Question: at which strain along [100] under uniaxial stress does the transverse strain of MgAg6 (I4/mmm) reach 0.424 %, within 0.040 %? Calculations with vdW-DF-cx in SIESTA 5.4.2 answer it. Only the following settings are available: -1, -0.5, +0.5 and +1 %.

The search begins at -0.5 %, with a result of 0.209 %. Because a crystal that is stretched in one direction usually shrinks across it and the current value is too low, the next setting to try is -1 %. This yields 0.412 %. This lies within the tolerance. The search ends.